**Searching crystals that contain arsenic for a chosen mean nearest-neighbour distance**

This search goes through 10 crystals that contain arsenic to find one whose mean nearest-neighbour distance is 2.630 Å, within 0.009 Å. Candidates are run one at a time with TPSS in VASP.

For every candidate, the mean atomic mass is known beforehand and given below.

```
candidate	structure	mean atomic mass (u)
Al4SbAs3	P-43m	56.8
Al2In2BiAs3	Pm	89.7
BaTaAsO2	P4/mmm	85.0
MgSiAs2	Pna2_1	50.6
Al2InAs3	I-4m2	65.6
Al5AsP4	I-4	33.4
GaIn5As6	Cm	91.1
RuSnAs2	R3m	92.4
Li5ZrAs2N	P4/mmm	32.2
AlInSbAs	P-4m2	84.6
```

For crystals that contain arsenic, earlier results suggest that the mean nearest-neighbour distance is mostly larger when the mean atomic mass is higher. The choice of candidates follows this trend.

For the first candidate, Al4SbAs3, the calculation gives 2.512 Å.

The target lies above this result, so the search continues with AlInSbAs, which has a higher mean atomic mass of 84.6 u. It yields 2.624 Å.

That settles it after two runs: this crystal is the one we were looking for.